We calculate the work function of VBrO (single layer) with PBEsol in Quantum ESPRESSO at several values of the biaxial strain in its plane until it equals 4.891 eV within 0.008 eV. The search is restricted to the settings -0.75, 0, +0.75 and +1.5 %.

First, at +0.75 %, the result is 4.986 eV.

The value exceeds the target. A second run at +1.5 %, to find the direction, gives 5.037 eV.

Drawing a straight line through the last two results gives roughly -0.65 %. The closest setting, -0.75 %, yields 4.887 eV.

This meets the target: -0.75 % gives 4.887 eV, after three runs.

In order, the runs were as follows.

```json
[
  {"strain (%)": 0.75, "work function (eV)": 4.986},
  {"strain (%)": 1.5, "work function (eV)": 5.037},
  {"strain (%)": -0.75, "work function (eV)": 4.887}
]
```